Search over 11 crystals of four elements. Target transverse speed of sound: 3.87 km/s within 0.09 km/s. Each candidate is a separate PET-OMAD-S calculation in UPET 0.3.1. The volume per atom of each candidate is known from earlier calculations. The table below lists them.

\begin{tabular}{lrr}
\hline
candidate & structure & volume per atom (Å³) \\
\hline
ZrTaNb2N4 & P-6m2 & 10.736 \\
VWSi3Ge & Amm2 & 13.373 \\
Nb2SbPS2 & Cm & 18.645 \\
YScAl2N4 & C2/m & 10.544 \\
Sn3Pb3Te5S & Pmmm & 31.108 \\
ZrHfTi2N4 & Cmmm & 10.547 \\
NaSc2AgTe4 & P4/mmm & 25.619 \\
TiTaSi3Ge & C2 & 14.480 \\
TiTa2MoSi4 & Pmm2 & 15.001 \\
Zn4SiSn3P8 & C2 & 21.355 \\
Ga4SbAsP2 & Pm & 22.643 \\
\hline
\end{tabular}

Earlier results for crystals of four elements show a trend. Those with a larger volume per atom mostly have a lower transverse speed of sound. This guides the choice of the next candidate. The first candidate is Ga4SbAsP2. Its transverse speed of sound comes out as 2.75 km/s. That is too low. Next comes a crystal with a smaller volume per atom: TiTa2MoSi4, at 15.001 Å³. It gives 2.51 km/s. Unexpected: TiTa2MoSi4 ends up further from the target. The volume per atom is not the whole story. The search continues. To raise the result, we chose YScAl2N4, whose volume per atom is smaller (10.544 Å³). This gives 4.83 km/s. Drawing a straight line through the last two results gives a volume per atom of about 12.388 Å³. VWSi3Ge, at 13.373 Å³, is the nearest candidate left. Its result is 4.24 km/s. By a straight line through the last two points, the target lies at a volume per atom of about 15.147 Å³. The next pick is TiTaSi3Ge (14.480 Å³), which gives 3.90 km/s. This is the crystal the search was for. The search ends.